Which of these 10 crystals of space group R3m has a minimum direct gap of 2.3 eV, within 0.1 eV? To answer that, the candidates were calculated one at a time with HSE06 in VASP 6.6.1. The crystal structures themselves had been relaxed beforehand with a different method, PBEsol. The mean atomic mass of every candidate was known beforehand. Here it is:

| candidate | mean atomic mass (u) |
|---|---|
| Cu3TeS3Cl | 56.2 |
| Mg4HgSe2S3 | 55.2 |
| Zn5Hg2TeS6 | 74.9 |
| MgHgAsBr | 94.9 |
| MgGeSeS | 52.0 |
| Sc2PdPtBi2 | 134.9 |
| B2SbAs | 54.6 |
| AlBP2 | 24.9 |
| TiSi2N4 | 22.9 |
| ScInSeS | 67.7 |

Among crystals of space group R3m, a higher mean atomic mass has mostly gone with a smaller minimum direct gap in earlier results. I used that to guide the choice.

The first candidate is TiSi2N4, and its minimum direct gap comes out at 2.9 eV.

Too high, so the next choice is a crystal whose mean atomic mass is higher. That is MgGeSeS, at 52.0 u, and it comes out at 1.7 eV.

The last two results, joined by a straight line, reach the target at a mean atomic mass near 37.5 u. AlBP2 is the nearest remaining candidate, at 24.9 u, and comes out at 2.3 eV.

This crystal is the answer, since its result is within the tolerance of the target.